We have 9 crystals with the rutile structure and want one with a maximum instantaneous d-shell moment of 1.490 μB, give or take 0.030 μB. The maximum instantaneous d-shell moment is calculated with PBEsol+DMFT, using w2dynamics, for one crystal at a time. The structures used here had already been relaxed with another method, r2SCAN. The calculations assume a paramagnet at 600 K.

The following table gives the maximum lasting d-shell moment for each candidate, as obtained in earlier calculations.

| candidate | max. lasting moment of a d shell (μB) |
|---|---|
| RuS2 | 0.06 |
| CrBr2 | 4.00 |
| VO2 | 0.65 |
| MoO2 | 1.64 |
| NbO2 | 0.17 |
| MoS2 | 0.24 |
| CoGe2 | 0.16 |
| TiSe2 | 0.04 |
| VS2 | 0.46 |

We can use what is known about crystals with the rutile structure. In earlier results, those with a larger maximum lasting d-shell moment mostly had a larger maximum instantaneous d-shell moment, and we choose the next candidate accordingly.

For VO2, our first candidate, the calculation gives 1.572 μB. The result is above the target, so the next candidate should have a smaller maximum lasting d-shell moment. We take VS2, whose maximum lasting d-shell moment is 0.46 μB, and get 1.854 μB. The result for VS2 moved away from the target, against the rule of thumb. So maximum lasting d-shell moment is not all that counts, and we carry on with the search. Since we are above the target, we move to a smaller maximum lasting d-shell moment. The candidate is TiSe2 (0.04 μB), and it gives 1.498 μB. So this crystal fits the target within the tolerance, and we stop here.